Problem: among 10 crystals that contain aluminium, find one with a formation energy within 0.0300 eV/atom of -0.1263 eV/atom. Method: PET-OMAD-S, in UPET 0.3.1, calculating one candidate after another. The following table gives the known mean atomic mass of each candidate.

| candidate | structure | mean atomic mass (u) |
|---|---|---|
| Y2Sc3Al3InN9 | P31m | 35.3 |
| AlGa5N6 | P3m1 | 38.3 |
| CaAl2GaAs | P3m1 | 47.7 |
| Zr3Al4C6 | R-3m | 34.9 |
| Al2GaP2N | Imm2 | 33.3 |
| BaMgAl3 | I-4m2 | 48.5 |
| AlIn3As2P2 | Pm | 72.9 |
| GaAlSb2 | F-43m | 85.1 |
| Al2Ga | Immm | 41.2 |
| AlCu | P3m1 | 45.3 |

Earlier calculations on crystals that contain aluminium show that the formation energy mostly increases with the mean atomic mass. This rule, which we apply only to crystals that contain aluminium, guides the choice.

We start with AlIn3As2P2. The calculation gives -0.2680 eV/atom. Too low. We therefore choose GaAlSb2, whose mean atomic mass is higher (85.1 u), and find -0.1191 eV/atom. This is the crystal we were looking for, so the search ends after two runs.